Target: a band gap of 6.314 eV within 0.200 eV. Candidates: 11 crystals of space group Pc. Calculations: HSE06@PBE, GPAW, one at a time. Structural relaxation was done separately, with PBEsol. The mean atomic mass of each candidate is already known:

```
candidate       mean atomic mass (u)
Zn2SiSnN4                       41.7
Ga3AlAs4                        67.0
KH2Br3O                         42.4
KH2BrCl2O                       29.7
Na2BeSiO4                       18.4
Al3Ga3Sb2As2P2                  62.1
Li2GeSnN2O2                     33.2
Al3InO6                         29.2
AlGaAg2O4                       47.1
NaInI2O6                        48.8
HfGeO4                          52.5
```

Earlier results for crystals of space group Pc show that those with a higher mean atomic mass mostly have a smaller band gap. This guides the choice among the candidates.

First candidate: Al3Ga3Sb2As2P2, with a band gap of 1.524 eV.

The result falls short of the target. Next: Na2BeSiO4, whose mean atomic mass is lower (18.4 u). Result: 6.351 eV.

This crystal is the one sought, and the search ends.